Setting the strain along [001] under uniaxial stress so that HfSeS (P2/m) has the required uniaxial stress

We seek the strain along [001] under uniaxial stress at which HfSeS (P2/m) has a uniaxial stress of 0.573 GPa (tolerance 0.100 GPa). The uniaxial stress is calculated with rev-vdW-DF2, using CP2K. The available settings are -1, -0.5, +0.5 and +1 %. Runs cannot be performed anywhere else.

Run 1 at +1 %: 1.242 GPa. The current result is too high. Given that more stretching needs more tensile stress, -0.5 % is the sensible next choice, and it yields -0.625 GPa. Linearly, the target would lie at about +0.46 %. The closest setting available is +0.5 %. It gives 0.627 GPa. That is close enough to the target, so we stop here.